### Matching a target maximum zone-centre phonon frequency without LO shift within crystals that contain silicon

Which of 16 crystals that contain silicon has a maximum zone-centre phonon frequency without LO shift of 411.22 cm⁻¹, within 10.00 cm⁻¹? You calculate the maximum zone-centre phonon frequency without LO shift for one candidate at a time with PBEsol in GPAW. The mean atomic mass is known for all candidates and appears in the following table.

| candidate | mean atomic mass (u) |
|---|---|
| FeSi (P2_13) | 41.97 |
| Si3Sn (P-3m1) | 50.74 |
| Si2GeSnO8 (Pmmm) | 31.29 |
| Cr2WSi6 (C222) | 50.70 |
| CdSi2 (R-3m) | 56.19 |
| SiSn (Fmmm) | 73.40 |
| ZnSiBiSb (I2_12_12_1) | 106.05 |
| VNiSi (half-Heusler) | 45.91 |
| HfTa2Si4Ge2 (C222) | 88.67 |
| Si7Ge (I-42m) | 33.65 |
| SiGe2C (P-4m2) | 46.34 |
| Pt2Si3 (P-3m1) | 94.88 |
| HfSiS (P4/nmm) | 79.55 |
| Pt2Si (I4/mmm) | 139.41 |
| Sc3Si2Cl (P-3m1) | 37.75 |
| SiSn2Pb (P-4m2) | 118.18 |

Past results for crystals that contain silicon guide the search. In these crystals a higher mean atomic mass mostly means a lower maximum zone-centre phonon frequency without LO shift.

The search begins with Pt2Si. The calculation yields a maximum zone-centre phonon frequency without LO shift of 344.29 cm⁻¹. Since the value falls short of the target, SiSn2Pb comes next, with a lower mean atomic mass of 118.18 u. It gives 301.79 cm⁻¹. The result for SiSn2Pb moves away from the target, against the rule of thumb, so the mean atomic mass is not all that counts. The search continues. To raise the value, you take Pt2Si3, with a lower mean atomic mass (94.88 u), and obtain 318.10 cm⁻¹. To raise the value, you take SiSn, with a lower mean atomic mass (73.40 u), and obtain 411.83 cm⁻¹. The value is close enough to 411.22 cm⁻¹, so this crystal is the answer.